We want to know at which strain along [110] under uniaxial stress the volume per atom of Ba2ZrSnO6 (P4/mmm) comes to 14.37 Å³, allowing a deviation of 0.02 Å³. Calculations with PBEsol in GPAW give the answer. Calculations are available at -2, -1, 0, +1 and +2 % and at no other settings.

The first run, at 0 %, gives 14.29 Å³.

We know that stretching a crystal usually gives it more volume. With the current value too low, this points to +1 % as the next setting, which gives 14.37 Å³.

With this result close enough to 14.37 Å³, the search ends after two runs.